This brief looks for the biaxial strain in the (0001) plane at which Sc2AlGaO6 (P-6m2) has a band gap of 4.07 eV, to within 0.01 eV. The calculations use r2SCAN and are run with VASP. The structures used here come from an earlier relaxation with LDA. For reference, the available settings are -3, -2, -1 and 0 %, and no others.

At -2 %, the first calculation yields 4.11 eV.

The value is above the target, and a single run cannot tell the direction, so we try -1 % next. The result is 4.07 eV.

The search is complete: -1 % gives 4.07 eV, within the tolerance.